Question: what isotropic strain gives Ir (fcc) a shortest interatomic distance of 2.683 Å, within 0.003 Å? The runs below use r2SCAN as implemented in the unnamed code. The settings I can compute are limited to -2.84, -1.3, -1.01, 0 and +3.48 %.

I start at 0 % and obtain 2.718 Å.

So far the result is too high. Because stretching the lattice lengthens the bonds, the next run used -1.3 %. It gives 2.683 Å. It matches the target of 2.683 Å within the tolerance. Search complete.